Among 14 films with (11-20) faces, one with a surface energy of 2.1 J/m², within 0.1 J/m², is sought. Calculations with PBE in VASP 6.6.1 are run one candidate at a time.

Earlier calculations report the mean nearest-neighbour distance for all candidates. The values are collected in the following table.

| candidate | crystal structure | film | mean nearest-neighbour distance (Å) |
|---|---|---|---|
| FeNi(11-20) | R-3m | 7.6 Å | 2.42 |
| ZrTe(11-20) | NiAs type | 5.6 Å | 2.85 |
| Ga2In3Sb2As3(11-20) | R3m | 4.4 Å | 2.58 |
| CdHgSeS(11-20) | P3m1 | 6.5 Å | 2.54 |
| Y2ScAlN4(11-20) | R-3m | 8.2 Å | 2.13 |
| TaNbN2(11-20) | P-6m2 | 4.5 Å | 2.03 |
| Mg2SeS(11-20) | P3m1 | 10.3 Å | 2.46 |
| ZnCdTeSe(11-20) | R3m | 8.8 Å | 2.54 |
| Al4C3(11-20) | R-3m | 6.7 Å | 1.96 |
| CuSi2P3(11-20) | P3m1 | 7.5 Å | 2.23 |
| ZrHfN2(11-20) | P-6m2 | 9.5 Å | 2.18 |
| Ga2CO(11-20) | P3m1 | 10.0 Å | 1.95 |
| Cd2TeSe(11-20) | P3m1 | 6.8 Å | 2.68 |
| PdTe(11-20) | NiAs type | 8.4 Å | 2.71 |

Earlier results for films with (11-20) faces show a trend. Those with a larger mean nearest-neighbour distance mostly have a lower surface energy. We use this to guide the choice.

PdTe(11-20) is the first candidate. It gives 0.4 J/m².

The result is below the target. The next choice is Y2ScAlN4(11-20), with a smaller mean nearest-neighbour distance of 2.13 Å. It gives 2.1 J/m².

This is the crystal we were looking for. No more candidates are needed.